Using VASP 6.6.1 with PBEsol, we search for the pressure at which the lattice parameter c of HfSnO4 (P-4m2) equals 5.3033 Å to within 0.0100 Å. Only the following settings can be computed: 0, 5, 10, 15 and 20 GPa.

We start with 15 GPa and obtain 5.1211 Å. The result is too low. Physics helps with the next choice here: pressure usually shortens the lattice parameters. Following this, we move to 5 GPa, which gives 5.2289 Å. A linear estimate from the last two runs points to about -1.9 GPa. The nearest setting we can use is 0 GPa, and it gives 5.2990 Å. With this, the target of 5.3033 Å is met within the tolerance, and we stop.